The target is a minimum direct gap of 0.96 eV, within 0.20 eV. There are 12 crystals that contain germanium to choose from. Candidates are calculated one by one, using MS2 in VASP 6.6.1. These calculations used fixed structures. They had been relaxed earlier with PBE.

Each candidate comes with a known mean atomic mass. The values are listed here.

```
candidate	structure	mean atomic mass (u)
ZrHfGe2O8	I-4	45.25
GeSnTeSe	R3m	99.48
GeTe	R3m	100.11
MgGeN2	Ima2	31.24
NaGeN	P6_3mc	36.54
ZrHfGe2O8	P2	45.25
SiGeO4	P2_1	27.45
Si2GeN4	P2_1/m	26.40
ZrHfGe2S8	P2	55.95
In6PtGe2O9	Fm-3m	65.18
ZrHfGe2Se8	P2	87.23
TiGeO3	Amm2	33.70
```

For crystals that contain germanium, earlier results link two properties. When the mean atomic mass is higher, the minimum direct gap is mostly smaller. The search follows this trend.

The first candidate is NaGeN. Its minimum direct gap comes out at 2.02 eV.

This lies above the target. A higher mean atomic mass should help. ZrHfGe2S8 is taken next, with a mean atomic mass of 55.95 u. The result is 1.59 eV.

A straight line through the last two results puts the target at a mean atomic mass of about 84.39 u. Among the crystals left, ZrHfGe2Se8 comes nearest, at 87.23 u. It gives 0.95 eV.

This crystal meets the target of 0.96 eV. The search is complete.